At which biaxial strain in the (001) plane does Mg2ZnCdTe4 (Cm) attain a minimum direct gap of 1.955 eV, to within 0.006 eV? This was determined from r2SCAN calculations performed with GPAW. Calculations are available only at the following settings: -1.5, 0, +1.5 and +3 %.

An initial calculation at +1.5 % yields 1.853 eV. This lies below the target. A second run at +3 %, needed to determine the direction of change, yields 1.699 eV. A straight line through the last two runs reaches the target at about +0.5 %. The nearest available setting, 0 %, gives 1.951 eV. This lies within the tolerance of the target value, and the search therefore stops here.